Problem: find the share of Be replaced by Mg for which the calculated volume per atom of BeTe (zinc blende) lies within 0.60 Å³ of 30.36 Å³. Method: SevenNet-l3i5+D3(BJ), in SevenNet 0.13.0. Only the following settings are available for runs: 0, 25, 75 and 100 %.

The first run, at 25 %, gives 24.31 Å³.

The value is below the target. With only one run we do not yet know the direction, so we try 0 % and obtain 21.75 Å³.

Drawing a straight line through the last two results, we expect the target near 84 %. We run at 75 %, the closest setting available, and obtain 30.17 Å³.

That is within the tolerance, and the search is complete.